### Identification of a crystal with the required ionisation energy among single layers

From 11 single layers, a crystal with an ionisation energy of 5.75 eV, within 0.09 eV, is to be found. Candidates are calculated singly with PBE0@PBE in GPAW 26.7.0. All structures had been relaxed with PBE before the values were calculated. The table below lists the band gap of every candidate, as obtained in earlier calculations.

| candidate | band gap (eV) |
|---|---|
| MgSbSe3 | 2.554 |
| Sb4Te5S | 1.880 |
| PbBr2 | 4.336 |
| Si5GeAs3P3 | 3.048 |
| WMoSe4 | 2.678 |
| AuI | 3.717 |
| GaInTe2 | 2.671 |
| HfPtSe4 | 2.170 |
| BiSb3Te6 | 1.692 |
| ZnGeCl6 | 4.667 |
| Bi2Sb2Te2SeS3 | 1.380 |

In choosing among the candidates, use is made of the observation that, for single layers, a larger band gap mostly goes with a higher ionisation energy.

The search starts with HfPtSe4, for which 6.27 eV is obtained. Too high. A smaller band gap is chosen next, that of BiSb3Te6 (1.692 eV), which yields 5.67 eV. With two runs made in total, this crystal is identified as the one sought.